For Ir (fcc), which biaxial strain in the (001) plane gives a product of resistivity and mean free path of 3.79 ×10⁻¹⁶ Ω m² within 0.01 ×10⁻¹⁶ Ω m²? Calculations with r2SCAN in the unnamed plane-wave code decide. Given: calculations can be carried out at -1.5, 0, +1.5 and +3 % and at no intermediate or further setting.

Starting at 0 %: 3.75 ×10⁻¹⁶ Ω m². Below the target, with no direction known from a single run. Run 2, at +3 %: 3.81 ×10⁻¹⁶ Ω m². The linear estimate is about +2.0 %, and the nearest setting available is +1.5 %. It gives 3.79 ×10⁻¹⁶ Ω m². This is within the tolerance, and the search ends.